Problem: find one of 14 cadmium-doped crystals with a maximum gap near the Fermi level of 0.62 eV, allowing 0.09 eV. Calculations use PBEsol in GPAW 26.7.0, one candidate at a time. From earlier calculations, the candidates have the following distance to the site's neighbours:

```
candidate   crystal structure                             defect  mean distance to neighbours (Å)
GeBi2Te4                    –  Cd-doped, sheet, cell of 28 atoms                            3.041
Al2In3As4P                R3m         Cd-doped, cell of 30 atoms                            2.613
NaHF2                    R-3m         Cd-doped, cell of 32 atoms                            2.509
LiGaTe2                 I-42d         Cd-doped, cell of 40 atoms                            2.780
NaGaS2                  I-42d         Cd-doped, cell of 32 atoms                            2.669
BiSbTe3                     –  Cd-doped, sheet, cell of 20 atoms                            3.048
AlN               zinc blende         Cd-doped, cell of 54 atoms                            2.142
MgZn3O4                  P3m1         Cd-doped, cell of 32 atoms                            2.144
MgGa2SnAs4              I-42m         Cd-doped, cell of 40 atoms                            2.610
ZnTe              zinc blende         Cd-doped, cell of 32 atoms                            2.769
LiAlS2                   P3m1         Cd-doped, cell of 36 atoms                            2.548
NaH                 rock salt         Cd-doped, cell of 32 atoms                            2.284
ZnS                  wurtzite         Cd-doped, cell of 36 atoms                            2.481
Ga4Se3S                     –  Cd-doped, sheet, cell of 32 atoms                            2.597
```

For cadmium-doped crystals, earlier results indicate that the maximum gap near the Fermi level is mostly smaller where the distance to the site's neighbours is larger. The choice of candidates follows this trend.

1. For Cd-doped MgZn3O4, the first candidate, the calculation gives 0.92 eV.
2. The value exceeds the target, so the choice moves to a larger distance to the site's neighbours. Cd-doped NaH (2.284 Å) gives 2.13 eV.
3. Contrary to the expected trend, Cd-doped NaH lies further from the target. The distance to the site's neighbours alone does not decide the outcome, and we proceed. A result above the target calls for a crystal with a larger distance to the site's neighbours. The next candidate, Cd-doped NaGaS2 (2.669 Å), gives 1.77 eV.
4. This result is too high. A crystal with a larger distance to the site's neighbours is tried next. That is Cd-doped GeBi2Te4, with a distance to the site's neighbours of 3.041 Å. It gives 0.63 eV.

This crystal is the one sought, and the search ends.